**Screening crystals of space group R3m for a chosen minimum optical phonon frequency**

Among 12 crystals of space group R3m, find one with a minimum optical phonon frequency of 72 cm⁻¹ (tolerance 2 cm⁻¹). Calculations: PBEsol in the unnamed plane-wave code, one candidate per run. Previous calculations provide the bulk modulus for each candidate, listed below.

| candidate | bulk modulus (GPa) |
|---|---|
| ZnBe3SeS3 | 85 |
| MoGeC2 | 198 |
| AlIn3Sb3P | 49 |
| Be3CdSeS3 | 78 |
| ZnSnAsP | 62 |
| Zn5Cd2Te7 | 47 |
| RbLiTaNbO6 | 140 |
| YSc2In2N5 | 189 |
| AgSbS2 | 65 |
| ZnTe | 50 |
| Ti2Pt2SiGe | 173 |
| CuSiAsS | 87 |

For crystals of space group R3m, previous calculations show bulk modulus and minimum optical phonon frequency mostly rising together: a higher bulk modulus, a higher minimum optical phonon frequency. The choice follows from that.

1. I started with MoGeC2. Its minimum optical phonon frequency comes out as 96 cm⁻¹.
2. Since the value is too high, the next candidate is RbLiTaNbO6, whose bulk modulus is lower (140 GPa). Result: 72 cm⁻¹.

This hits the target: RbLiTaNbO6 at 72 cm⁻¹, after two runs in total.